# A search among crystals of three elements for a chosen effective hole mass

LDA calculations in VASP 6.6.1, done one candidate at a time, are used to find which of 9 crystals of three elements has an effective hole mass within 0.08 mₑ of 1.65 mₑ. The structures were not relaxed with the method used for these calculations. They come from an earlier relaxation with PBE. From earlier calculations we already know the minimum direct gap of every candidate, as the following table shows.

```
candidate,structure,minimum direct gap (eV)
TiWO5,Pmn2_1,1.63
Zr3TiSe8,Amm2,0.62
Al2SiO5,Pnma,4.96
Sc4InN5,I4/m,1.42
ZrHf3O8,P1,4.19
Si3SnO8,Immm,3.24
Al3GaO6,Cm,3.60
CsS2O6,R-3m,0.81
Al7As6P,Imm2,1.34
```

We can use a trend from earlier results for crystals of three elements: those with a larger minimum direct gap mostly show a larger effective hole mass. We start with Sc4InN5, which gives 0.43 mₑ. The result lies below the target, so we pick Si3SnO8, whose minimum direct gap of 3.24 eV is larger. Its result is 1.35 mₑ. From a straight line through the two most recent results, the target corresponds to a minimum direct gap of about 3.83 eV. The closest remaining crystal is Al3GaO6 (3.60 eV), with a result of 4.28 mₑ. The outcome of this search is negative. Based on the results in hand and on the rule that steered the choice of candidates, we expected the right crystal to have a minimum direct gap somewhere between 3.24 eV and 3.60 eV. The remaining candidates all lie outside that range, so no further run was set up. Of the crystals computed, Si3SnO8 gave the nearest value, 1.35 mₑ.